I wanted to know at which biaxial strain in the (001) plane the mean nearest-neighbour distance of SiGe5 (Imm2) reaches 2.466 Å, within 0.001 Å. I answered this with calculations using optB88-vdW in VASP. Only the settings -0.5, 0, +0.5 and +1 % are open to calculation here.

The first run, at 0 %, gives 2.461 Å. The current value is too low. From physics, stretching a crystal usually moves its atoms apart. The next setting is therefore +0.5 %, and there the value is 2.466 Å. That result lies close enough to the target of 2.466 Å, and the search stops after two runs.